Which of the crystals of three elements meets a target mean nearest-neighbour distance

Which of 11 crystals of three elements has a mean nearest-neighbour distance of 2.089 Å, within 0.030 Å? The mean nearest-neighbour distance is calculated with PBEsol in Quantum ESPRESSO, one candidate at a time. Each candidate's mean atomic mass is known in advance and listed below.

```
candidate         mean atomic mass (u)
Ta2Mn2O7 (Fd-3m)                 53.07
Ca2MgF6 (Immm)                   24.27
GaB2As3 (Imm2)                   52.68
BaCa2F6 (P-3m1)                  36.83
Pb5Se4S (R3m)                   138.39
Mg2GeO4 (spinel)                 26.46
YScO3 (R3c)                      36.37
BaPtSi (P2_13)                  120.17
ZnPbSe2 (P3m1)                  107.63
Ga2Cd3O6 (R3m)                   52.06
CrCuTe2 (P-3m1)                  92.69
```

Among crystals of three elements, earlier results link a higher mean atomic mass to a larger mean nearest-neighbour distance in most cases. The search uses this.

1. Candidate one is CrCuTe2, at 2.749 Å.
2. Since the result lies above the target, Mg2GeO4 comes next, with a lower mean atomic mass of 26.46 u. Its value is 1.870 Å.
3. The last two results, joined by a straight line, place the target at a mean atomic mass of about 42.96 u. BaCa2F6, at 36.83 u, is nearest and gives 2.354 Å.
4. A linear estimate gives a mean atomic mass of about 31.15 u for the target. Among those left, YScO3 with 36.37 u is closest, and its value is 2.090 Å.

This crystal fits the target, and no further candidates are needed.